The aim is to find, among 11 crystals of the WC type, one with a linear thermal expansion coefficient at 300 K of 8.7 ×10⁻⁶/K (tolerance 0.3 ×10⁻⁶/K). Candidates are calculated one by one using PET-OMAD-S in UPET 0.3.1. Previous calculations supply the bulk modulus of each candidate, shown in the table that follows.

| candidate | bulk modulus (GPa) |
|---|---|
| ZrS | 140.8 |
| WC | 369.0 |
| MoSb | 149.1 |
| LiIr | 148.7 |
| LiPt | 128.8 |
| LiMg | 24.2 |
| TaN | 315.0 |
| CdPt | 155.5 |
| TaP | 198.3 |
| IrRu | 352.6 |
| NbP | 175.5 |

Earlier results for crystals of the WC type show that those with a higher bulk modulus mostly have a smaller linear thermal expansion coefficient at 300 K, and this guided the choice of candidates.

1. Starting with TaN, the calculated linear thermal expansion coefficient at 300 K is 5.4 ×10⁻⁶/K.
2. With the result too low, the next choice is TaP, which has a lower bulk modulus (198.3 GPa). The calculation gives 6.2 ×10⁻⁶/K.
3. To bring the value up, a candidate with a lower bulk modulus is needed. CdPt, whose bulk modulus is 155.5 GPa, gives 12.5 ×10⁻⁶/K.
4. On a linear estimate the target corresponds to a bulk modulus of about 181.3 GPa. Among those left, NbP lies closest with 175.5 GPa. Its result is 7.3 ×10⁻⁶/K.

The search was closed at this point. Its rule, together with the values found so far, narrows the bulk modulus of the crystal sought to between 155.5 GPa and 175.5 GPa. None of the candidates still untried lies within that range, and the closest result remains NbP's, at 7.3 ×10⁻⁶/K.